Dependence of the minimum direct gap of GaAs (zinc blende) on pressure

At what pressure does GaAs (zinc blende) have a minimum direct gap of 0.510 eV, within 0.030 eV? Calculations with PBE in Elk 10.4.9 answer this. Relaxed structures served as input, obtained beforehand with PBEsol. The data cover the settings 0, 2, 4 and 6 GPa and no others.

Starting at 2 GPa yields 0.693 eV. Too high, and with only one point the trend is unknown. A run at 4 GPa gives 0.879 eV. The last two runs, joined by a straight line, point to roughly 0.0 GPa. 0 GPa is the closest setting available and yields 0.491 eV. Here the result is close enough to 0.510 eV to fall within the tolerance, which ends the search.